At which pressure does the density of KNO3 (R3m) come to 3.2 g/cm³, within 0.1 g/cm³? We answer this with calculations using PBEsol in CP2K 2026.2. The settings available for the runs were 0, 4, 8 and 16 GPa, and no others.

Our first run is at 0 GPa, and it comes out at 2.2 g/cm³. The value so far is too low. Since pressure raises the density, the next setting should lie on the side that corrects this, so we try 8 GPa, which gives 2.9 g/cm³. The direction was right, the step too small. At 16 GPa, further on, the result is 3.2 g/cm³. The result is within the tolerance, so the search is complete after three runs in total.